Among 14 crystals of three elements, we look for a minimum direct gap of 1.14 eV, within 0.06 eV. One candidate at a time, B3LYP calculations in VASP give the minimum direct gap. The crystal structures used here are relaxed beforehand with rev-vdW-DF2. We start from the mean atomic mass, already known for all candidates:

```
candidate  structure  mean atomic mass (u)
VBO4            Cmmm                    21
NbBO4           Cmmm                    28
ZnSnO2          C2/m                    54
Sc4Te3S3          Cm                    66
MgSnS2         P-6m2                    52
ZnSnS2         P-6m2                    62
Sc2Ge2Te5      P-3m1                    97
As4Te3S3          Cm                    78
ZnSnO2          P4mm                    54
Sc2Ge2S5       P-3m1                    44
ZnSnS2          R-3m                    62
Sb4Te3S3          Cm                    97
CdSnS2         P-6m2                    74
HgSnS2         P-6m2                    96
```

Earlier results for crystals of three elements show that those with a higher mean atomic mass mostly have a smaller minimum direct gap. We use this to guide the choice.

1. Our first calculation, for CdSnS2, yields 1.54 eV.
2. Since the value is too high, we try HgSnS2, which has a higher mean atomic mass (96 u). It gives 1.10 eV.

The search ends with HgSnS2, which gives 1.10 eV.